CoPtO2 (R-3m): solving for the pressure at a wanted volume per atom

Target: volume per atom of CoPtO2 (R-3m) equal to 9.836 Å³ within 0.030 Å³, varying pressure. Method PBEsol, code CP2K 2026.2. Only 0, 5, 10 and 15 GPa can be run, and nothing in between.

I began at 0 GPa and got 10.176 Å³. The value so far is too high. Since pressure lowers the volume per atom, the next setting to try is 5 GPa, which gives 9.988 Å³. Fitting a line through the last two results puts the target near 9.0 GPa. I ran the nearest setting, 10 GPa: 9.818 Å³. The target was 9.836 Å³, and this result is within the tolerance, which ends the search.